# Adjusting biaxial strain in the (001) plane to bring LiF (rock salt) to a target band gap

I search for the biaxial strain in the (001) plane that gives LiF (rock salt) a band gap of 13.35 eV (tolerance 0.01 eV), calculating with G0W0@PBE in ABINIT. I did not relax the structures with the method used for these numbers. They were relaxed with PBE first. I can only run the calculations at -0.5, 0, +0.5 and +1 %.

At 0 % the first run gives 13.30 eV. This falls short of the target. I do not yet know the direction, so the second run is at +0.5 %. Result: 13.26 eV. Drawing a straight line through the last two results, I expect the target near -0.62 %. I run the closest setting, -0.5 %, and get 13.35 eV. That is within the tolerance, so I stop here after three runs.